# The change in volume per atom of point defects in crystals that contain zirconium: a targeted search

Among 10 point defects in crystals that contain zirconium, we seek one whose change in volume per atom equals -0.830 % within 0.200 %. The change in volume per atom is computed with r2SCAN+D3(BJ) in VASP, for a single candidate per run.

The table below lists the distance to the site's neighbours of each candidate, known from earlier calculations.

| candidate | crystal structure | defect | mean distance to neighbours (Å) |
|---|---|---|---|
| ZrPtTeSe3 | P3m1 | Sb-doped, cell of 24 atoms | 2.633 |
| ZrTiSe2S2 | Pm | Cl-doped, cell of 24 atoms | 2.665 |
| ZrPtSe2S2 | P3m1 | Br-doped, cell of 24 atoms | 2.795 |
| ZrVSe2S2 | P-3m1 | 25% As | 2.500 |
| ZrSnS4 | P3m1 | Al-doped, cell of 24 atoms | 2.456 |
| ZrHfS4 | P-3m1 | Se-doped, cell of 24 atoms | 2.661 |
| ZrMoS4 | R3m | Hf-doped, cell of 24 atoms | 2.506 |
| ZrHf2Te3Se3 | P3m1 | 8.33% Cl | 2.672 |
| ZrSn3S8 | C2/m | 6.25% Sb | 2.751 |
| ZrTiS4 | P-3m1 | Nb-doped, cell of 24 atoms | 2.471 |

The choice is guided by earlier results for point defects in crystals that contain zirconium. In those, crystals with a larger distance to the site's neighbours mostly show a larger change in volume per atom.

Run 1: Br-doped ZrPtSe2S2, which gives 1.311 %.

Since we are above the target, we move to a smaller distance to the site's neighbours. ZrHf2Te3Se3 with 8.33% Cl, at 2.672 Å, gives -0.888 %.

Hence this crystal is the one we set out to find, and the search ends.